**Finding the pressure at which ZrNb3Al2C2 (P3m1) reaches a target lattice parameter a**

Using MACE-MPA-0 in MACE 0.3.16, we look for the pressure that brings the lattice parameter a of ZrNb3Al2C2 (P3m1) to 3.153 Å, within 0.002 Å. Now, runs can be done at 0, 1.5, 3 and 6 GPa, but not at any other setting.

Beginning at 0 GPa, the result is 3.190 Å. The value so far is too high, and since pressure usually shortens the lattice parameters, the next setting to try is 1.5 GPa, which gives 3.180 Å.

The linear estimate from the last two runs is about 5.6 GPa. We take 6 GPa, as close as we can get, which gives 3.153 Å. That is close enough, and with three runs made the search is finished.